Our goal is a crystal with a shear modulus of 131.98 GPa, allowing 5.00 GPa either way. There are 12 crystals of space group P3m1 to choose from, and each calculation, done with PET-MAD-S 1.6 in UPET, covers one of them. The table below lists the mean nearest-neighbour distance of each candidate, known from earlier calculations.

```json
[
  {"candidate": "Zn2CdHg3S6", "mean nearest-neighbour distance (Å)": 2.4434},
  {"candidate": "Al2InP3", "mean nearest-neighbour distance (Å)": 2.3944},
  {"candidate": "W2MoN3", "mean nearest-neighbour distance (Å)": 1.9729},
  {"candidate": "YAl3In2N6", "mean nearest-neighbour distance (Å)": 2.1700},
  {"candidate": "AlB3AsP3", "mean nearest-neighbour distance (Å)": 2.0345},
  {"candidate": "Be2Cd2HgSe5", "mean nearest-neighbour distance (Å)": 2.4274},
  {"candidate": "LiGaS2", "mean nearest-neighbour distance (Å)": 2.2493},
  {"candidate": "LiCuBrCl", "mean nearest-neighbour distance (Å)": 2.3798},
  {"candidate": "Sc3AlIn2N6", "mean nearest-neighbour distance (Å)": 2.0600},
  {"candidate": "GaBN2", "mean nearest-neighbour distance (Å)": 1.6543},
  {"candidate": "Cd3HgTe2SeS", "mean nearest-neighbour distance (Å)": 2.6711},
  {"candidate": "AlGa2As2P", "mean nearest-neighbour distance (Å)": 2.4130}
]
```

Earlier results for crystals of space group P3m1 show that those with a larger mean nearest-neighbour distance mostly have a lower shear modulus. We use this to guide the choice. First up is Sc3AlIn2N6, with a result of 52.86 GPa. Since the result is too low, GaBN2 comes next. Its mean nearest-neighbour distance of 1.6543 Å is smaller. The calculation gives 130.67 GPa. This crystal meets the target, and we have found it after two runs.